Which of 14 crystals that contain aluminium has a minimum direct gap of 2.746 eV, within 0.100 eV? We calculate the minimum direct gap with r2SCAN+D3(BJ) in VASP, one candidate at a time. The table below lists the volume per atom for every candidate, taken from earlier calculations.

```
candidate,structure,volume per atom (Å³)
AlGa2P3,I-4m2,20.071
Ga3AlN4,P-4m2,11.077
AlB7Sb8,Pmm2,24.240
Al2TeSe,R3m,28.001
Al3In2Sb5,R3m,31.239
AlB5N6,P-62m,9.469
Al6Te2Se3S,Cm,26.887
MgAlInO4,R3m,11.034
AlSiPS,P3m1,21.125
AlSnPS,P3m1,24.251
AlGeTe3,P-31m,29.738
Al6Se5S,Cm,24.341
Al3InSb4,P-43m,30.393
AlGa4As4N,I-4m2,19.822
```

The choice of the next candidate follows a trend seen in earlier results for crystals that contain aluminium: a larger volume per atom mostly comes with a smaller minimum direct gap. The first candidate is MgAlInO4, and its minimum direct gap comes out as 3.585 eV. The value lies above the target. We therefore choose AlGa4As4N, with a larger volume per atom of 19.822 Å³, and obtain 0.652 eV. Drawing a straight line through the two latest results, we expect the target at a volume per atom of roughly 13.548 Å³. Ga3AlN4, with 11.077 Å³, lies nearest among the rest. It yields 2.742 eV. This crystal matches the target 2.746 eV and ends the search after three runs.